A crystal with a chosen bulk modulus among crystals that contain zinc

Which of 9 crystals that contain zinc has a bulk modulus of 187 GPa, within 4 GPa? Runs with r2SCAN+D4 in the unnamed plane-wave code test one candidate at a time. Earlier calculations give the volume per atom of each candidate. The table lists them.

| candidate | structure | volume per atom (Å³) |
|---|---|---|
| ZnCdSe2 | P-4m2 | 24.077 |
| ZnSe | P4/nmm | 22.573 |
| ZnF2 | Pbcn | 11.246 |
| Zn3CdSe4 | I-42m | 23.279 |
| ZnCd3Se4 | I-42m | 24.313 |
| Mg3Zn2CdSe6 | P31m | 25.184 |
| Zn2AlGa2InO8 | C2/m | 10.591 |
| MgZn3Cd2O6 | P31m | 13.052 |
| ZnCdO2 | P3m1 | 13.783 |

The choice uses a trend seen before in crystals that contain zinc. Crystals of this kind with a larger volume per atom mostly have a lower bulk modulus.

First candidate: ZnSe. Its bulk modulus comes out at 25 GPa.

This is too low. The next choice is Zn2AlGa2InO8, whose volume per atom is smaller, at 10.591 Å³. It gives 188 GPa.

This is the crystal we were looking for. No further candidate is needed.